**Searching indium-doped crystals for a given change in volume per atom**

Problem: from 15 indium-doped crystals, find a crystal with a change in volume per atom of 2.096 % (tolerance 0.100 %). The change in volume per atom is computed with PBEsol in VASP for one candidate at a time. The distance to the site's neighbours of each candidate is known from earlier calculations and is listed below.

\begin{tabular}{lrrr}
\hline
candidate & crystal structure & defect & mean distance to neighbours (Å) \\
\hline
Ga3As2P & P6\_3mc & In-doped, cell of 36 atoms & 2.578 \\
YSc5N6 & P2/m & In-doped, cell of 24 atoms & 2.312 \\
MgH2 & rutile & In-doped, cell of 48 atoms & 2.027 \\
Co4Si3Ge & R3 & In-doped, cell of 32 atoms & 2.632 \\
TlMo3Te3 & P6\_3/m & In-doped, cell of 28 atoms & 3.517 \\
CaMgNi4 & F-43m & In-doped, cell of 24 atoms & 2.897 \\
CdO & rock salt & In-doped, cell of 32 atoms & 2.234 \\
ScGaCu2O4 & P-3m1 & In-doped, cell of 32 atoms & 2.167 \\
Zr3Au & Pm-3n & In-doped, cell of 32 atoms & 3.094 \\
Al7Cu & C2/m & In-doped, cell of 24 atoms & 2.884 \\
WN & P6\_3mc & In-doped, cell of 32 atoms & 2.314 \\
Mg2ZnCoO4 & Pmm2 & In-doped, cell of 32 atoms & 2.162 \\
Cd2HgS3 & P3m1 & In-doped, cell of 36 atoms & 2.501 \\
TiSi & Cmmm & In-doped, +0.8\% biaxial strain in the (010) plane, cell of 32 atoms & 2.806 \\
TiO2 & P4\_2/mnm & In-doped, cell of 24 atoms & 2.128 \\
\hline
\end{tabular}

For indium-doped crystals, earlier results suggest that a larger distance to the site's neighbours usually comes with a smaller change in volume per atom, so the choice follows that trend.

First, In-doped Cd2HgS3 is calculated, with a change in volume per atom of 0.860 %. The result is below the target. The next candidate should have a smaller distance to the site's neighbours, and In-doped MgH2 (distance to the site's neighbours 2.027 Å) gives 2.031 %. This matches the target of 2.096 % within the tolerance. The crystal sought has been found.